### A hunt through crystals of three elements for a given bulk modulus

We look among 11 crystals of three elements for a bulk modulus of 55.64 GPa, within 6.00 GPa. The bulk modulus is computed for a single candidate at a time, using LDA in VASP 6.6.1. Earlier calculations give the mean nearest-neighbour distance of each candidate. The table lists them.

```
candidate         structure  mean nearest-neighbour distance (Å)
Cs2ICl                 R-3m                                 3.48
GaAgTe2               I-42d                                 2.64
RbYTe2                 R-3m                                 3.17
BaSrO2                P-6m2                                 2.58
Rb3ICl2               P-6m2                                 3.27
AlGa2As3               P3m1                                 2.43
CsYTe2                 R-3m                                 3.21
TiBiO3     cubic perovskite                                 2.11
Na2Cd3Te4             P-43m                                 2.86
CuScO2             P6_3/mmc                                 1.87
BaCa2As2              P-3m1                                 2.99
```

The choice follows a trend seen in earlier results for crystals of three elements. In these crystals, the bulk modulus mostly falls as the mean nearest-neighbour distance rises. A larger mean nearest-neighbour distance usually means a lower bulk modulus.

The search begins with CsYTe2. The calculation gives 32.89 GPa. To bring the value up, we need a smaller mean nearest-neighbour distance. BaCa2As2 has 2.99 Å and gives 42.11 GPa. Draw a straight line through the last two points. It reaches the target at a mean nearest-neighbour distance of roughly 2.67 Å. GaAgTe2, at 2.64 Å, is the closest match left. It gives 54.66 GPa. That matches the target of 55.64 GPa. The search ends here, after three runs.